## Tuning the electron affinity of MgSiO3 (C2/m) through the thickness of a film with (100) faces

We want to know the thickness of a film with (100) faces for which the electron affinity of MgSiO3 (C2/m) comes to 3.36 eV within 0.01 eV. Calculations with WC, carried out in SIESTA, will tell us. All calculations start from structures that were relaxed with PBEsol in a previous step. For this task, the runs have been set up at 5.2, 10.3, 15.5 and 20.7 Å and at no other settings.

A first run at 10.3 Å gives a value of 3.43 eV. This is too high, and from a single run we cannot tell which way to go, so we make a second run at 15.5 Å. It gives 3.38 eV.

The result improved but did not reach the target, so we continue to 20.7 Å, where the calculation gives 3.36 eV. This lies within the tolerance of the target, so the search ends here.